I search for the biaxial strain in the (11-20) plane at which the volume per atom of GeSnTeSe (R3m) comes to 29.08 Å³, accepting a deviation of 0.04 Å³. Each run is a PBE calculation in CP2K 2026.2. I can only carry out calculations at -1, -0.5, 0, +0.5 and +1 % and at no other setting.

I start at 0 %, which gives 28.63 Å³.

The result is too low. I know that stretching a crystal usually gives it more volume, so the next setting is +1 %. It gives 29.06 Å³. This is within the tolerance, so the search ends here after two runs.